**Which of the crystals that contain selenium has the wanted Debye temperature**

The question is which of 10 crystals that contain selenium has a Debye temperature of 184.95 K to within 7.00 K. The Debye temperature is obtained candidate by candidate from PET-OMAD-S+D3(BJ) calculations in UPET 0.3.1.

From earlier calculations, the volume per atom of each candidate is already known, and the values are listed below.

```
candidate	volume per atom (Å³)
ZnIn2Se4 (Ama2)	25.170
ZnCd3Se4 (P2_1)	25.718
ZnIn2Se4 (Aem2)	25.112
Zn3Te2Se (P3m1)	25.196
Be3CdSe3S (R3m)	18.167
CdSe (wurtzite)	27.264
Zn6SeS5 (P-4m2)	19.150
Zn5Te3Se2 (I-4m2)	24.799
Mg4Te3Se (Pmm2)	30.201
Mg2Cd2Te3Se (Fmm2)	30.805
```

Earlier results for crystals that contain selenium show that those with a larger volume per atom mostly have a lower Debye temperature, and we use this to guide the choice of the next candidate.

Beginning with ZnIn2Se4 (Aem2), we find a Debye temperature of 217.89 K. That is too high, so the next candidate should have a larger volume per atom: CdSe, with 27.264 Å³, which gives 166.65 K. A linear estimate based on the last two results gives a volume per atom of about 26.495 Å³, and ZnCd3Se4, with 25.718 Å³, is closest among the remaining candidates. Its result is 189.77 K. This crystal satisfies the target of 184.95 K, which ends the search.